Which biaxial strain in the (001) plane puts the strain normal to the plane of FeN (zinc blende) where I want it

I want to find the biaxial strain in the (001) plane at which the strain normal to the plane of FeN (zinc blende) reaches -1.93 %, within 0.40 %, using PBEsol calculations in VASP 6.6.1. I can only run the calculations at -2.4, -1.2, +1.2 and +2.4 %.

Starting at +2.4 %, I get -3.37 %. Result is too low. From physics, a crystal that is stretched in a plane usually gets thinner across it. Next I ran -1.2 %, and it gave 1.84 %. The last two runs, joined by a straight line, point to about +1.4 %. The closest I can take is +1.2 %, which gives -1.74 %. +1.2 % gives -1.74 % and meets the target of -1.93 %. Total: three runs.

All runs from this entry, in the order I carried them out, are in the table below.

```
strain (%)	normal strain (%)
2.4	-3.37
-1.2	1.84
1.2	-1.74
```